At which biaxial strain in the (0001) plane does Zr2CdHgS6 (R32) attain a volume per atom of 22.111 Å³, within 0.020 Å³? PBEsol calculations in VASP 6.6.1 address this. Runs are available at -1.6, -0.8, 0, +0.8 and +1.6 % and at no intermediate values.

The first run, at 0 %, gives 22.059 Å³.

Physical reasoning sets the next step: stretching a crystal usually gives it more volume. As the value is too low, the search continues at +1.6 % and obtains 22.285 Å³.

The target lies between the results at 0 % and +1.6 %, so +0.8 % is next. It gives 22.172 Å³.

No setting meets the tolerance. The target of 22.111 Å³ lies between the results for the neighbouring settings 0 % and +0.8 %, yet neither is close enough. The closest is 0 %, with 22.059 Å³. A straight line between the two results reaches the target at about +0.37 %.